### Finding a target minimum direct gap among crystals that contain tin

This search looked among 10 crystals that contain tin for one with a minimum direct gap of 1.520 eV, within 0.060 eV. Candidates were calculated one after another using PBE+D3 in CP2K. Before these calculations, all structures were relaxed with PBE.

Each candidate's mean atomic mass was known beforehand, as listed here.

| candidate | mean atomic mass (u) |
|---|---|
| MgAl4SnO8 (F-43m) | 27 |
| Ge3Sn3N8 (R3) | 49 |
| SnC (R3m) | 65 |
| SiSnC2 (P3m1) | 43 |
| SnC (P6_3mc) | 65 |
| MgSnO3 (R32) | 38 |
| Sn4Se5S3 (Cm) | 80 |
| GeSnN2 (Ima2) | 55 |
| SnO2 (I4/m) | 50 |
| Si3SnO8 (C2) | 28 |

Candidates were chosen using a trend seen in earlier results for crystals that contain tin, where a higher mean atomic mass mostly came with a smaller minimum direct gap.

The search started from MgAl4SnO8, which gave 2.018 eV. This was too high, so a crystal with a higher mean atomic mass came next: MgSnO3, with a mean atomic mass of 38 u. It gave 2.173 eV. Contrary to the rule of thumb, MgSnO3 took the value further from the target. The mean atomic mass alone did not decide the outcome, and the search went on. Since the value was too high, SnO2 was calculated next, as its mean atomic mass of 50 u was higher. The result was 1.719 eV. A straight line through the last two results put the target at a mean atomic mass of about 55 u. Of the crystals left, GeSnN2 came nearest (55 u), and it gave 1.586 eV. To bring the value down, a higher mean atomic mass was needed. SnC (R3m), with a mean atomic mass of 65 u, came next and gave 1.530 eV. This was the crystal that had been looked for, and the search ended after five runs.